We have 10 crystals of the Cu3Au type that contain nickel and want one with a maximum zone-centre phonon frequency without LO shift of 280.27 cm⁻¹, give or take 3.00 cm⁻¹. Each candidate gets its own PBEsol calculation in the unnamed code.

The following table collects the bulk modulus of each candidate, as known from earlier calculations.

<table>
<tr><th>candidate</th><th>bulk modulus (GPa)</th></tr>
<tr><td>MnNi3</td><td>206.6</td></tr>
<tr><td>NiW3</td><td>295.1</td></tr>
<tr><td>Ni3Cu</td><td>214.5</td></tr>
<tr><td>FeNi3</td><td>228.1</td></tr>
<tr><td>NiPd3</td><td>205.2</td></tr>
<tr><td>Ni3Pt</td><td>237.5</td></tr>
<tr><td>NiMo3</td><td>263.3</td></tr>
<tr><td>Ni3Pd</td><td>219.1</td></tr>
<tr><td>TiNi3</td><td>216.4</td></tr>
<tr><td>NiPt3</td><td>271.2</td></tr>
</table>

The search draws on a trend in earlier results for crystals of the Cu3Au type that contain nickel. Those with a higher bulk modulus mostly show a lower maximum zone-centre phonon frequency without LO shift.

NiMo3 goes first, with a maximum zone-centre phonon frequency without LO shift of 268.09 cm⁻¹. Since the value lies below the target, we choose Ni3Pt for its lower bulk modulus, 237.5 GPa. Its result is 264.53 cm⁻¹. Here the rule of thumb fails: Ni3Pt lands further from the target, and the bulk modulus proves only a rough guide. The search continues. Since the value lies below the target, we choose Ni3Pd for its lower bulk modulus, 219.1 GPa. Its result is 277.27 cm⁻¹. This is the crystal the search is after, found after three runs.